### Selecting a crystal by volume per atom from crystals of two elements

This search looks for a crystal with a volume per atom of 10.0 Å³, within 1.0 Å³, among 10 crystals of two elements. Each candidate in turn gets an r2SCAN+D3(BJ) calculation in VASP. The table below lists the known mean atomic mass for every candidate.

| candidate | structure | mean atomic mass (u) |
|---|---|---|
| In3As | ReO3 type | 105 |
| TiAl | CsCl type | 37 |
| TiO | NiAs type | 32 |
| RbSi2 | P4/mmm | 47 |
| KBr | rock salt | 60 |
| MnAs | CsCl type | 65 |
| CoO | CsCl type | 37 |
| SnTe | rock salt | 123 |
| PbSe | Cmcm | 143 |
| BaNa | CsCl type | 80 |

The search draws on earlier results for crystals of two elements, which show that a higher mean atomic mass mostly comes with a larger volume per atom.

A calculation on PbSe opens the search and returns 28.4 Å³. This is too high, so the next candidate has a lower mean atomic mass: In3As, at 105 u. It gives 46.0 Å³. With In3As, the result moves the wrong way despite the rule of thumb. Other factors besides the mean atomic mass matter, and the search goes on. Since the value is too high, the next choice is TiO, with a lower mean atomic mass of 32 u. The calculation returns 9.5 Å³. That identifies the crystal in question, which ends the search after three runs.